**Identifying a crystal with a specified elastic constant C11 among crystals that contain tin**

This section reports on a search among 10 crystals that contain tin for one with an elastic constant C11 of 163 GPa, with a tolerance of 4 GPa. Each candidate is calculated in turn with PET-MAD-S 1.6 in UPET. Earlier calculations give the following values of the mean nearest-neighbour distance for the candidates.

| candidate | structure | mean nearest-neighbour distance (Å) |
|---|---|---|
| GeSnPb2 | R3m | 2.80 |
| Ag2AuSn | F-43m | 2.91 |
| CsSnBrCl2 | P4/mmm | 3.04 |
| InPd5Sn | R3m | 2.66 |
| ZnIrRuSn | P4mm | 2.66 |
| MgSn3C4N8 | R-3m | 1.53 |
| HgSnTeSe | P4/mmm | 2.97 |
| SiGeSn2 | P3m1 | 2.58 |
| CuAuSnSb | P3m1 | 2.70 |
| NaSnN | P6_3mc | 2.29 |

The choice among the candidates draws on earlier results for crystals that contain tin, in which those with a larger mean nearest-neighbour distance mostly have a lower elastic constant C11. The search started from SiGeSn2, for which the calculated elastic constant C11 is 97 GPa. Since the value falls short of the target, the next candidate was chosen with a smaller mean nearest-neighbour distance. This is NaSnN, at 2.29 Å, and the result was 161 GPa. NaSnN meets the target with 161 GPa, after two runs.